Goal: the biaxial strain in the (001) plane where AlP (zinc blende)'s density comes to 2.253 g/cm³, within 0.007 g/cm³. Calculations are done with GFN1-xTB in tblite 0.8.0. We can run the calculation at -4.5, -3, -1.5 and 0 % only.

At -3 %, the first run gives 2.310 g/cm³. The result is too high. Recall that stretching a crystal usually lowers its density. We therefore try 0 % and get 2.239 g/cm³. One result at -3 % and one at 0 % lie on either side of the target. So we run at -1.5 %. The result is 2.273 g/cm³. No setting meets the target. The settings -1.5 % and 0 % are neighbours, and 2.253 g/cm³ lies between their results. Neither is close enough. The nearest is 0 %, which gives 2.239 g/cm³. Linear interpolation puts the target at about -0.6 %.